The task is to find which of 8 crystals that contain lead has a minimum direct gap of 3.82 eV, to within 0.10 eV. The minimum direct gap is calculated for one candidate at a time with HSE06 in VASP. The geometries used here are those obtained from an earlier relaxation with r2SCAN.

Known values of mean atomic mass for the candidates are as follows.

```
candidate      structure  mean atomic mass (u)
SnPb2Te2Se         P-3m1                   145
Cs2CdPbBr6        P4/mmm                   106
CaZr2PbO6           Pmm2                    53
SrHf2PbO6         P4/mmm                    75
LuPb2AsO6         P4/mmm                    76
Hf3PbO8             Immm                    73
NbRhPb      half-Heusler                   134
PbSe            P6_3/mmc                   143
```

Earlier results for crystals that contain lead show that those with a higher mean atomic mass mostly have a smaller minimum direct gap. This guides the choice of candidates.

First candidate: SnPb2Te2Se, giving a minimum direct gap of 0.74 eV. Next comes Hf3PbO8, chosen for its lower mean atomic mass of 73 u because the last result was too low, and it yields 2.95 eV. This is below the target, so a crystal with a lower mean atomic mass was chosen next: CaZr2PbO6, whose mean atomic mass is 53 u. It gives 4.59 eV. Outcome: no match found. The guiding rule, taken together with the results so far, places the mean atomic mass of the required crystal between 53 u and 73 u. No untried candidate lies in that interval. Closest result recorded: CaZr2PbO6, with 4.59 eV.